The task is to find the biaxial strain in the (001) plane that brings the volume per atom of NaF (rock salt) to 12.82 Å³, within 0.03 Å³, using SevenNet-l3i5 in SevenNet. Here the choice is fixed in advance: a run is possible at -1.6, -0.8, 0, +0.8 and +1.6 % and at no other setting.

Starting with 0 %, the result is 12.96 Å³. Here is the reasoning. The value is too high, and stretching a crystal usually gives it more volume. Following that, we pick −0.8 % and get 12.81 Å³. Here the result is inside the tolerance, and the search is done after two runs.